For 13 crystals that contain lithium, the question is which one has a band gap of 1.8 eV, give or take 0.1 eV. The band gap of each candidate is calculated in turn with PBE+U in SIESTA 5.4.2. Each candidate's mean nearest-neighbour distance comes from earlier calculations and is shown in the following table.

```
candidate,structure,mean nearest-neighbour distance (Å)
Li2TaNbO6,R-3,2.0045
Na2Li2VInO6,Cm,1.8808
LiInW2O8,P2,1.9034
Rb2LiFeF6,P-3m1,2.1892
Na2LiFeF6,P-3m1,2.0754
Cs2LiFeF6,P-3m1,2.2223
LiCoSeO,R3m,2.1390
Li8HfO6,R-3,1.9558
Li2PtP2O7,Imma,1.6677
Li2PdP2O7,Imma,1.6676
NaLi3VInO6,P1,1.8869
LiMnF4,I4_1/amd,1.8914
Li2TaNbO6,R3,1.9455
```

Earlier results for crystals that contain lithium show that those with a larger mean nearest-neighbour distance mostly have a larger band gap. This guides the choice of candidates.

For NaLi3VInO6, the first candidate, the result is 2.8 eV. With the result too high, Li2PtP2O7 follows, having a smaller mean nearest-neighbour distance of 1.6677 Å. It gives 0.9 eV. Since the value is below the target, a candidate with a larger mean nearest-neighbour distance is chosen: Na2Li2VInO6, at 1.8808 Å. Its result is 2.6 eV. No crystal was found. The search rule, together with the values computed so far, places the wanted mean nearest-neighbour distance between 1.6677 Å and 1.8808 Å. None of the candidates not yet computed lies in this window. For reference, the nearest result was that of Na2Li2VInO6: 2.6 eV.